Search for the biaxial strain in the (001) plane that brings the density of Ba2ZrPbO6 (I4/m) to 7.18 g/cm³, within 0.01 g/cm³. The values are calculated with r2SCAN in VASP. Runs can be made only at -0.8, 0, +0.8 and +1.6 %. Settings in between cannot be run.

First run: 0 %, giving 7.26 g/cm³. Because stretching a crystal usually lowers its density and the current value is too high, the next setting to try is +1.6 %. This yields 7.10 g/cm³.

A straight line through the last two runs reaches the target at about +0.80 %. The nearest available setting is +0.8 %. It gives 7.18 g/cm³. This lies within the tolerance. The search ends.